For CaTe (rock salt), the biaxial strain in the (111) plane is sought at which the band gap equals 1.233 eV within 0.010 eV. The search uses PBEsol as implemented in Quantum ESPRESSO. The available runs are restricted to -3, -2, -1 and 0 %.

Starting at 0 % yields 1.308 eV. The first run was made at one end of the range of settings, and its value came out too high. Only settings on one side of it therefore remain, so -2 % was run next, giving 1.143 eV. On a linear estimate from the two most recent runs, the target lies near -0.9 %. A run at -1 %, the nearest available setting, gives 1.229 eV. That lies within tolerance of the target of 1.233 eV, and the search stops after three runs.

A summary of the runs, in the order in which they were undertaken, is given in the following table.

| strain (%) | band gap (eV) |
|---|---|
| 0 | 1.308 |
| -2 | 1.143 |
| -1 | 1.229 |